# The pressure at which VFeP2S6 (C2) reaches a target maximum atomic spin moment

At which pressure does the maximum atomic spin moment of VFeP2S6 (C2) reach 2.99 μB, within 0.01 μB? This is answered by calculations with rVV10 in VASP 6.6.1. We can perform runs at 0, 1, 2, 3 and 4 GPa, but at no other settings.

At 0 GPa, the starting point, the calculation gives 3.02 μB. The value obtained at the extreme setting used first is too high. This leaves only the settings on one side to be examined, beginning with 1 GPa, for which the calculation gives 2.99 μB. This value satisfies the tolerance, so the protocol stops at this point.